The question is which of 13 crystals of space group P4/mmm that contain hydrogen has a volume per atom of 11.582 Å³, within 0.500 Å³. The volume per atom is calculated with PBE in VASP, one candidate at a time. For each candidate the mean atomic mass is already available:

```
candidate   mean atomic mass (u)
SiTeH2                        39
SbHF2                         40
K2FeCuH6                      20
TlH2F                         56
GaHF2                         27
TlHF2                         61
NaLiH2                         8
Rb2Ge2H5Br                    40
CePrH6                        36
Rb2Sn2H5Br                    49
NaSnHBr2                      61
Mg2InTlH6                     37
InHF2                         38
```

What helps in picking candidates is that, for crystals of space group P4/mmm that contain hydrogen, earlier results mostly pair a higher mean atomic mass with a larger volume per atom. I started with GaHF2, which gives 12.783 Å³. The result is above the target, so I moved to a crystal with a lower mean atomic mass, namely K2FeCuH6 (20 u). That gives 11.315 Å³. So this crystal is the one, found after two runs.